At which pressure does the mean nearest-neighbour distance of KYMgN2 (P-4m2) come to 2.3584 Å, within 0.0030 Å? Calculations with PBEsol in VASP answer this. Runs are available only at the following settings: 0, 1, 2, 3 and 4 GPa.

Starting at 4 GPa, the calculation gives 2.3471 Å. The value so far is too low. Since pressure usually brings the atoms closer together, the next setting to try is 2 GPa, and it gives 2.3703 Å. The last two runs, joined by a straight line, give an estimate of about 3.0 GPa. The next run therefore goes to 3 GPa, the nearest available setting, giving 2.3582 Å. This result is close enough to the target of 2.3584 Å, and the search stops after three runs.